Calculations with MS2 in VASP 6.6.1 are used to find, among 10 crystals that contain ruthenium, one whose degree of spin polarisation near the Fermi level equals 66 % within 2 %. One candidate is calculated at a time. All calculations start from structures previously relaxed with PBEsol.

The mean atomic mass of each candidate is already known and is listed below.

```
candidate   structure  mean atomic mass (u)
CoNiPtRu         Pmmm                 103.4
FeRu        CsCl type                  78.5
Co3Ni2Ru         Pmmm                  65.9
La2AlRuO6        I4/m                  50.2
FeRu             R-3m                  78.5
FeRu           P4/nmm                  78.5
Co3Au3Ru2        P4mm                 121.2
CoPtRu2Si4         Pm                  71.1
Co3Cu2Ru         Pmmm                  67.5
AlRuSb2O6        C2/m                  46.8
```

The choice of candidate is guided by earlier results for crystals that contain ruthenium: where the mean atomic mass is higher, the degree of spin polarisation near the Fermi level is mostly lower. FeRu (CsCl type) is taken first. Its degree of spin polarisation near the Fermi level comes out as 19 %. Too low, so the search moves to a lower mean atomic mass. AlRuSb2O6, with 46.8 u, gives 65 %. This value lies within the tolerance, which identifies the crystal sought. The search stops after two runs.